Finding the share of P replaced by Sb that gives GaAlP2 (P3m1) a chosen volume per atom

This search concerns GaAlP2 (P3m1). We want its volume per atom to come to 20.2 Å³, within 0.4 Å³, by choosing the share of P replaced by Sb. Each setting is calculated with PBEsol in VASP 6.6.1. Settings in between cannot be run. The allowed settings are 0, 25, 50, 75 and 100 %.

The first setting tried is 50 %. It yields 24.5 Å³. Too high so far. A single run cannot show the direction. We therefore try 75 %, which gives 26.6 Å³. The last change made things worse. The next setting is 25 %, on the opposite side. It yields 22.3 Å³. Draw a straight line through the last two results. It meets the target near 1 %. The closest setting we can use is 0 %, which gives 20.3 Å³. This value is close enough to the target. No further runs are needed.